Worked example: the share of Mg replaced by Zn at which NaMgAs (P4/nmm) reaches a given transverse speed of sound

We wish to know the share of Mg replaced by Zn at which the transverse speed of sound of NaMgAs (P4/nmm) comes to 2.410 km/s, give or take 0.010 km/s. Calculations with PET-OMAD-S, carried out in UPET, will settle the question. Only the settings 0, 25, 50, 75 and 100 % can be computed. Intermediate values are not available.

At 100 % the calculation gives 2.237 km/s.

With the first run made at a limit of the range and its value too low, settings on only one side are left for consideration. 75 % is selected next. The result is 2.300 km/s.

From a linear estimate, about 31 % should hit the target. The closest available setting is 25 %, and its result is 2.435 km/s.

The runs at 25 % and 75 % bracket the target. A run at 50 %, inside that interval, yields 2.404 km/s.

We are within the tolerance, so the search is complete.

All of the calculations discussed so far are summarised below, in the order in which they were made.

| share replaced (%) | transverse speed of sound (km/s) |
|---|---|
| 100 | 2.237 |
| 75 | 2.300 |
| 25 | 2.435 |
| 50 | 2.404 |